This report tracks a search for the number of layers that brings the electron affinity of HfSe2 (CdI2 type) to 5.02 eV within 0.01 eV, using PBE+D3(BJ) in VASP. Runs are possible only at 1, 2, 3 and 4 layers.

The first run, at 1 layer, gives 4.95 eV.

Since the first run, at an extreme setting, came out too low, settings on only one side are left. Next: 2 layers, giving 5.02 eV.

The result meets the target of 5.02 eV within tolerance, and the search is complete.